### Finding a set volume per atom among crystals that contain niobium

Which of 12 crystals that contain niobium has a volume per atom of 17.253 Å³, within 0.300 Å³? Runs with PBEsol in GPAW 26.7.0 test one candidate at a time. Each candidate's mean atomic mass is already available:

| candidate | structure | mean atomic mass (u) |
|---|---|---|
| Ta2NbN3 | P-6m2 | 82.8 |
| Nb4P4SeS3 | C2 | 55.9 |
| ZrNbNi2 | Pm | 75.4 |
| NbCrN2 | Pmm2 | 43.2 |
| NbSiC2 | R3m | 36.3 |
| MgTaNbO6 | P4_2nm | 43.8 |
| NbBiO4 | P-4m2 | 61.0 |
| NbAs | I4_1md | 83.9 |
| TaNbO5 | Pmn2_1 | 50.6 |
| NbMoB4 | P6/mmm | 38.7 |
| MgHf2Nb | Pmm2 | 118.5 |
| HfTi2NbO8 | Cmmm | 41.3 |

The choice uses a trend seen before in crystals that contain niobium. Crystals of this kind with a higher mean atomic mass mostly have a larger volume per atom.

1. The search starts with MgTaNbO6. Result: 11.377 Å³.
2. Below the target. Next candidate: NbAs, with a higher mean atomic mass of 83.9 u. Result: 17.132 Å³.

This is the crystal we were looking for. No further candidate is needed.